To find which of 13 silicon-doped crystals came to a substitution energy of 0.826 eV, within 0.200 eV, candidates were calculated singly in VASP 6.6.1 with PBE. The following table lists the change in volume per atom of every candidate, as obtained in earlier calculations.

```
candidate	crystal structure	defect	change in volume (%)
AlB4PN4	R3m	Si-doped, cell of 40 atoms	1.8
In2O3	R-3c	Si-doped, cell of 30 atoms	-2.6
GaAl3As4	Pm	Si-doped, cell of 32 atoms	-0.1
AlGa2N3	P3m1	Si-doped, cell of 24 atoms	-0.6
TiTaAl4	Imma	Si-doped, cell of 24 atoms	-0.7
AlInO3	Cm	Si-doped, cell of 30 atoms	0.5
TiNb2C3	Immm	Si-doped, cell of 30 atoms	3.4
GaInAsP	Pm	Si-doped, cell of 24 atoms	-0.4
Al2GaN3	Cm	Si-doped, cell of 24 atoms	0.7
Hf3As2S3	P-62m	Si-doped, cell of 24 atoms	-0.6
Al2O3	R-3	Si-doped, cell of 40 atoms	1.6
Al3Pt2	P-3m1	Si-doped, cell of 30 atoms	-0.4
Sb	R-3m	Si-doped, cell of 32 atoms	-2.0
```

The choice of candidates followed earlier results for silicon-doped crystals, in which a larger change in volume per atom mostly came with a higher substitution energy.

The calculation for Si-doped AlB4PN4, the starting candidate, gave 4.306 eV. To bring the value down, Si-doped Sb was calculated next, its change in volume per atom being -2.0 % and thus smaller. The result was 0.693 eV. The crystal therefore met the requirement, and the search stopped here.